The aim was a strain normal to the plane of −1.0 % for GaFe4Os2Sn (Amm2), to within 0.2 %, by adjusting the biaxial strain in the (010) plane. The calculations used PBEsol in VASP. The available settings are limited to -2.4, -1.2, +1.2 and +2.4 %, so the answer has to be taken from among these.

At −1.2 %, the calculation gives 1.2 %. At this point the result is too high. It is known that a crystal that is stretched in a plane usually gets thinner across it, so the search moves to +1.2 %. This gives −1.0 %. With the result inside the tolerance, the search stops at this point.